The task is to tune the biaxial strain in the (10-10) plane for LuCuSn (P6_3mc) until its volume per atom is 20.481 Å³, give or take 0.040 Å³. Each run is a PET-OMAD-S calculation in UPET. The setting is limited to a fixed set. It can take -1.6, -0.8, 0, +0.8 and +1.6 %, and nothing in between.

At 0 %, the first run gives 20.049 Å³. We try +0.8 % next, because the value is too low and stretching a crystal usually gives it more volume. The run gives 20.250 Å³. Draw a straight line through the last two points. It hits the target near +1.72 %. The next run is at +1.6 % and gives 20.462 Å³. This meets the target of 20.481 Å³. The search took three runs.